To find the shear strain between [100] and [001] at which KLaTi2O6 (Amm2) has a mean nearest-neighbour distance of 2.060 Å (within 0.001 Å), I did a series of MACE-MPA-0 runs with MACE. Bear in mind that the only settings available for runs are 0, +1.12, +2.25 and +3.38 %.

At 0 %, the starting point, the result was 2.075 Å. The first run used a setting at one end of the range, and its result was too high. That leaves only the settings on one side, so I tried +1.12 % next, which gave 2.067 Å. Fitting a straight line to the last two runs points to about +2.1 %. The run at +2.25 %, as close to that as the settings allow, gave 2.063 Å. A linear estimate from the last two points puts the target at roughly +3.1 %, so the next run was at +3.38 %, the closest available setting, giving 2.060 Å. That falls within the tolerance, so no further runs were needed.